Let us ask at what share of Sb replaced by As the density of InSb (wurtzite) equals 5.641 g/cm³, allowing a tolerance of 0.005 g/cm³. The answer comes from calculations with PBEsol, made in VASP. We are restricted to the settings 0, 33.3, 66.7, 83.3 and 100 %, since these are the only ones for which calculations can be run.

The first run, at 83.3 %, gives 5.609 g/cm³. This is too low, and a single run does not tell us in which direction to move, so a second run is made at 100 %. It gives 5.576 g/cm³. Drawing a straight line through the last two results, we expect the target at about 67 %. The closest setting we can use is 66.7 %. It gives 5.639 g/cm³. With this result inside the tolerance, the search is complete. It took three runs.

Taken together, the runs just described form the sequence shown in the table below.

| share replaced (%) | density (g/cm³) |
|---|---|
| 83.3 | 5.609 |
| 100 | 5.576 |
| 66.7 | 5.639 |